## Adjusting biaxial strain in the (001) plane to reach a chosen effective hole mass in TiWO5 (Pm)

Goal: an effective hole mass of 1.831 mₑ (within 0.004 mₑ) for TiWO5 (Pm), to be reached by adjusting the biaxial strain in the (001) plane. All runs used optB88-vdW in SIESTA 5.4.2. The crystal structures had been relaxed with r2SCAN before these calculations. Only the settings -2, -1, 0, +1 and +2 % were available for runs.

The series began at 0 %, with a result of 1.895 mₑ. Since the value was too high and one run gave no direction, the next run was placed at -1 %. Result: 1.841 mₑ. Since the last step had not gone far enough, the next run went further, to -2 %, and gave 1.830 mₑ. That met the target within the tolerance. The search was closed after three runs.